### Which of the crystals that contain chlorine has the wanted volume per atom

Problem: which of the 8 crystals that contain chlorine has a volume per atom of 22.251 Å³, to within 0.800 Å³? The volume per atom is calculated with PBE+D3 in CP2K 2026.2, one candidate at a time.

The table gives the known mean atomic mass of each candidate.

```
candidate             mean atomic mass (u)
GaCuCl4 (Cmmm)                       45.84
LiCl (CsCl type)                     21.20
ZnCl2 (I-42d)                        45.43
RbCl (rock salt)                     60.46
CsRbCl2 (R-3m)                       72.32
BaICl (half-Heusler)                 99.89
Rb2SnCl6 (Fm-3m)                     55.82
LiCl (wurtzite)                      21.20
```

We are guided by earlier results for crystals that contain chlorine: where the mean atomic mass is higher, the volume per atom is mostly larger as well. Starting with LiCl (CsCl type), the calculated volume per atom is 17.513 Å³. Too low, so GaCuCl4 is tried next, with its higher mean atomic mass of 45.84 u. Result: 21.052 Å³. The linear estimate for the mean atomic mass is about 54.19 u. The nearest candidate left is Rb2SnCl6 (55.82 u), giving 30.594 Å³. After three runs, the search ends without a match. The results and the guiding rule place the wanted mean atomic mass between 45.84 u and 55.82 u, but no remaining candidate lies within these bounds. Closest was GaCuCl4, with 21.052 Å³.